**Searching sulfur-doped crystals for a target change in volume per atom**

Target: a change in volume per atom of 2.19 %, within 0.20 %, among 13 sulfur-doped crystals. Candidates were calculated one by one with r2SCAN in the unnamed code.

For each candidate, the distance to the site's neighbours from earlier calculations is as follows:

| candidate | crystal structure | defect | mean distance to neighbours (Å) |
|---|---|---|---|
| Ba2LaNbO6 | C2/m | S-doped, cell of 40 atoms | 2.49 |
| GaCuO2 | Pna2_1 | S-doped, cell of 32 atoms | 2.20 |
| Sr3Al2O6 | I4/mmm | S-doped, cell of 44 atoms | 2.22 |
| MgVO3 | Cmcm | S-doped, cell of 40 atoms | 2.05 |
| YGaO3 | Pnma | S-doped, cell of 40 atoms | 2.40 |
| ThN | rock salt | S-doped, cell of 32 atoms | 2.74 |
| Ga7SbAs3P3 | Imm2 | S-doped, cell of 28 atoms | 2.46 |
| MgF2 | rutile | S-doped, cell of 24 atoms | 2.36 |
| Nb4VSe8 | P6_3/mmc | S-doped, cell of 26 atoms | 2.45 |
| BaSrCa2Sb2O | I4mm | S-doped, cell of 35 atoms | 2.72 |
| MoN | P6_3/mmc | S-doped, cell of 32 atoms | 2.31 |
| PbTe | rock salt | S-doped, cell of 32 atoms | 3.16 |
| PtTe2 | CdI2 type | S-doped, cell of 27 atoms | 2.50 |

Going by earlier results for sulfur-doped crystals, candidates with a larger distance to the site's neighbours should mostly have a smaller change in volume per atom, so the choice is made on that basis. The search starts with S-doped BaSrCa2Sb2O, giving 3.00 %. The value is too high, so the next candidate, S-doped ThN, has a larger distance to the site's neighbours (2.74 Å). It yields 2.13 %. That identifies the crystal sought, and no further candidates are needed.